Using PET-OMat-S in UPET, we look for the biaxial strain in the (10-10) plane that brings the volume per atom of ZrHfN2 (P-6m2) to 11.931 Å³, within 0.020 Å³. Calculations are available at 0, +0.75, +1.5 and +2.25 % and at no other settings.

The first run, at +2.25 %, gives 12.313 Å³.

We know that stretching a crystal usually gives it more volume. With the current value too high, this points to +1.5 % as the next setting, which gives 12.189 Å³.

The last two runs define a straight line, which crosses the target at about -0.06 %. At 0 %, the nearest available setting, the result is 11.939 Å³.

With this result close enough to 11.931 Å³, the search ends after three runs.

Here is an overview of all the runs, given in the same order as they were made.

| strain (%) | volume per atom (Å³) |
|---|---|
| 2.25 | 12.313 |
| 1.5 | 12.189 |
| 0 | 11.939 |